# Selection of a crystal by elastic constant C33 from crystals of four elements

Which of 11 crystals of four elements has an elastic constant C33 of 326.3 GPa, within 10.0 GPa? We calculated the elastic constant C33 with PBEsol in VASP, one candidate at a time. The mean nearest-neighbour distance of each candidate, known from earlier calculations, is listed in the following table.

| candidate | structure | mean nearest-neighbour distance (Å) |
|---|---|---|
| GaInSbP | P4mm | 2.592 |
| InCdPS | R3m | 2.523 |
| AlGaAu2O4 | R-3m | 1.992 |
| Ti2TaWN2 | P4mm | 2.143 |
| KLaZr2O6 | P4/mmm | 2.217 |
| NbAlWC | P-6m2 | 2.299 |
| YNbSN2 | P-6m2 | 2.185 |
| B4Sb2AsP | P3m1 | 2.097 |
| MgIn2GeN4 | I-4 | 1.974 |
| AlGa3In2N6 | P31m | 1.950 |
| Cd2HgTe2Se | P3m1 | 2.728 |

Earlier results establish a tendency within crystals of four elements: those with a larger mean nearest-neighbour distance mostly have a lower elastic constant C33. The candidates were chosen with this in mind. We began with MgIn2GeN4, for which the elastic constant C33 is 200.9 GPa. To raise the result, we selected a crystal with a smaller mean nearest-neighbour distance: AlGa3In2N6, at 1.950 Å. Its calculation yields 326.7 GPa. This agrees with the target of 326.3 GPa within the tolerance, so this crystal is the one sought, identified after two runs.